We look for the crystal among 12 crystals of space group P-6m2 whose maximum atomic spin moment is 1.42 μB, within 0.08 μB, and calculate the maximum atomic spin moment of one candidate at a time with PBE in VASP 6.6.1. Before these calculations, the crystal structures had been relaxed with PBEsol. Earlier calculations supply the density of states near the Fermi level for all candidates, and the table below lists them.

```
candidate   DOS within 0.2 eV of the Fermi level (states/eV per atom)
Y2MnCoO6                                                        0.424
Y2AlCoO6                                                        0.384
ZnCo3NiCu3                                                      0.815
InCo3NiCu3                                                      1.000
Co2AuSn                                                         1.082
Ru4GeSn                                                         1.377
Co3Ge2                                                          0.854
Sc2CoSiN4                                                       0.799
Co3NiCu3Hg                                                      0.878
CoPd2RuGe2                                                      0.815
Y2CrCoO6                                                        0.621
VIn2CS                                                          0.639
```

Among crystals of space group P-6m2, a higher density of states near the Fermi level mostly goes with a smaller maximum atomic spin moment, as earlier results show. The search uses this to pick candidates.

The search starts with Y2CrCoO6, whose maximum atomic spin moment comes out at 2.71 μB. The value lies above the target, and Co2AuSn, with a higher density of states near the Fermi level of 1.082 states/eV per atom, comes next. The calculation yields 1.25 μB. A straight line through the last two results puts the target at a density of states near the Fermi level of about 1.028 states/eV per atom. Of the candidates left, InCo3NiCu3 comes nearest with 1.000 states/eV per atom, and it gives 1.45 μB. With this result, the search has found the crystal it looks for.